Finding a target formation energy among crystals that contain gallium

Which of 12 crystals that contain gallium has a formation energy of -1.13 eV/atom, within 0.07 eV/atom? To find out, the formation energy is calculated with r2SCAN in the unnamed plane-wave code for one candidate at a time.

For each candidate, the mean nearest-neighbour distance is already known from earlier calculations, and we list it below.

| candidate | mean nearest-neighbour distance (Å) |
|---|---|
| Al2Ga4AsP5 (Pmm2) | 2.3745 |
| Ga5SbAs3P (R3m) | 2.4432 |
| ScGaN2 (R-3m) | 2.1665 |
| GaRu (CsCl type) | 2.5966 |
| AlGa2P3 (P3m1) | 2.3622 |
| Sc4AlGaN6 (C2/m) | 2.1651 |
| Ga2In2As3P (R3m) | 2.4931 |
| GaInSb2 (R-3m) | 2.9191 |
| Ga2AgAsSe2 (I-4m2) | 2.4783 |
| Ga5CuSe8 (F-43m) | 2.4635 |
| AlGa4Sb4N (R3m) | 2.4400 |
| Y2AlGaO6 (R3) | 1.9657 |

To guide the choice, we rely on earlier results for crystals that contain gallium: in these, a larger mean nearest-neighbour distance is mostly found together with a higher formation energy.

1. For Al2Ga4AsP5, the first candidate, the calculation yields -0.58 eV/atom.
2. We are above the target, so a crystal with a smaller mean nearest-neighbour distance comes next. For ScGaN2, with 2.1665 Å, the value is -1.15 eV/atom.

This is close enough to the target of -1.13 eV/atom, so this is the crystal we set out to find.